The aim is to identify which of 9 crystals of space group I4_1/amd has a density of 20.4 g/cm³, within 0.6 g/cm³. The density is calculated for one candidate at a time with LDA in VASP.

The mean atomic mass is known for all candidates, as shown in the table.

```
candidate  mean atomic mass (u)
Pt                        195.1
PbO2                       79.7
As2Te                      92.5
Ir                        192.2
Sn                        118.7
Pd                        106.4
HfSiO4                     45.1
Si                         28.1
SnO2                       50.2
```

Among crystals of space group I4_1/amd, a higher mean atomic mass has mostly been found together with a higher density in earlier results, and the search is guided accordingly.

A first calculation for SnO2 gave a density of 6.2 g/cm³.

Being below the target, the result points to a higher mean atomic mass. For Ir (mean atomic mass 192.2 u), the calculation gave 20.6 g/cm³.

This is within the tolerance of the target, so this crystal is the one sought, and the search was ended after two runs.